# Search for a specified bulk modulus in crystals that contain hafnium

This section identifies which of 12 crystals that contain hafnium reaches a bulk modulus of 229 GPa to within 5 GPa. Each candidate is calculated in turn with PET-OMat-S in UPET 0.3.1. For each candidate, the formation energy from earlier calculations is given below.

```
candidate    structure  formation energy (eV/atom)
Zr2HfSi3N8          P1                     -1.1756
Hf3Ti4TaSi8         Pm                     -0.7414
Zr2HfN3         I4/mmm                     -1.8182
ZrHfV2H8          R-3m                     -0.3416
HfTi5Ge4          P4/m                     -0.6487
HfNiPt2Si4          Pm                     -0.5064
HfV2Si         Heusler                     -0.1221
Hf2TiSi6          C222                     -0.4495
ZrHfNi6          P-6m2                     -0.4951
Hf2TiC3         I4/mmm                     -0.9128
MgHfAs2          I-42d                     -0.4901
HfTiN2          P4/mmm                     -1.7753
```

Earlier results for crystals that contain hafnium show that those with a higher formation energy mostly have a lower bulk modulus. This guides the choice of candidates.

As the first candidate, HfTi5Ge4 has a bulk modulus of 126 GPa.

Since the result falls short of the target, the next candidate has a lower formation energy. This is HfTiN2 (-1.7753 eV/atom), which gives 261 GPa.

The value is too high. We therefore turn to Hf2TiC3, whose formation energy is higher at -0.9128 eV/atom, and obtain 232 GPa.

With a result matching 229 GPa, this crystal is the one sought, identified after three runs.